At what biaxial strain in the (001) plane does the strain normal to the plane of ZrHf2TiN4 (Cm) come to -1.775 %, within 0.200 %? To answer this, we ran calculations with LDA in VASP at a sequence of settings. Only the settings -3, -1.5, +1.5 and +3 % were available for runs, and no values between them have been computed.

The search opened with a run at -3 %, which gave 2.252 %. Since a crystal that is stretched in a plane usually gets thinner across it, and the value found so far was too high, the search shifted to -1.5 %, where the result was 1.094 %. The value moved toward the target but did not reach it, so we pushed on to +1.5 % and obtained -1.006 %. A straight line through the last two runs reaches the target at about +2.6 %. The nearest available setting is +3 %, and the run there gave -1.896 %. The result matches the target of -1.775 % within the tolerance, and with four runs made the search was finished.